# Biaxial strain in the (111) plane as a control parameter for the strain normal to the plane of AlAs (zinc blende)

It is to be determined at which biaxial strain in the (111) plane the strain normal to the plane of AlAs (zinc blende) reaches 0.5 %, within 0.1 %. This is answered by calculations with PBEsol in the unnamed code. Runs are restricted to the settings -2, -1, +1 and +2 %.

At -2 %, a value of 1.1 % is obtained in the first run.

The value obtained so far is too high. Since a crystal that is stretched in a plane usually gets thinner across it, the next run is made with -1 %, which gives 0.5 %.

This result is accepted as within the tolerance, and the search is concluded.